At which thickness of a film with (110) faces does the mean nearest-neighbour distance of MgO (zinc blende) attain 1.9456 Å, within a tolerance of 0.0010 Å? This question is addressed by rigid-ion Morse calculations in LAMMPS 22 Jul 2025. The set of settings at which runs were possible comprises 4.9, 6.5, 8.2 and 9.8 Å and no others.

The search starts at 6.5 Å and returns 1.9332 Å. Because the value is too low and one run alone does not reveal which way to proceed, a second calculation at 4.9 Å is carried out. It returns 1.9280 Å.

Reversing direction after the unfavourable step, we perform a run at 8.2 Å, which gives 1.9457 Å. This falls within the tolerance, and the search is accordingly concluded.